Among 9 crystals that contain oxygen, one was sought whose longitudinal speed of sound came to 5.4 km/s, to within 0.2 km/s. The candidates were calculated one by one with PBEsol+U, using VASP 6.6.1. Already known for all candidates was the mean atomic mass, as shown in the following table.

```
candidate	structure	mean atomic mass (u)
BaSrZnTeO6	F-43m	51
Cd2SeO	P-4m2	80
Ba2ZnTeO6	Fm-3m	56
MgO	rock salt	20
HfPbO3	cubic perovskite	87
PbTiO3	cubic perovskite	61
Sr2ZnTeO6	Fm-3m	46
TiSiO4	I-4m2	23
NiO	rock salt	37
```

Earlier results for crystals that contain oxygen had shown that those with a higher mean atomic mass mostly had a lower longitudinal speed of sound, and this guided the choice.

The first candidate was BaSrZnTeO6, whose longitudinal speed of sound came out at 5.8 km/s. This was too high, so a crystal with a higher mean atomic mass was taken next: Ba2ZnTeO6, whose mean atomic mass was 56 u. It gave 5.4 km/s. With this, the crystal in question had been found, and the search concluded.